The question is at which biaxial strain in the (010) plane the mean nearest-neighbour distance of ZrSi2Ge2SnN8 (Pm) reaches 1.8161 Å, within 0.0010 Å. Calculations with PBE in the unnamed plane-wave code answer it. Calculations are available only at -3, -1.5, 0, +1.5 and +3 %, so the answer must be chosen from these settings.

The first run, at 0 %, gives 1.8297 Å. Because stretching a crystal usually moves its atoms apart, a value that is too high calls for a move to -3 %. That setting gives 1.8137 Å. Since the runs at -3 % and 0 % bracket the target, -1.5 % is tried next and gives 1.8205 Å. The search ends without a match. Neighbouring settings -3 % and -1.5 % give results on either side of 1.8161 Å, neither within the tolerance. Of the two, -3 % comes closest with 1.8137 Å. Interpolating linearly between them gives about -2.5 % for the target.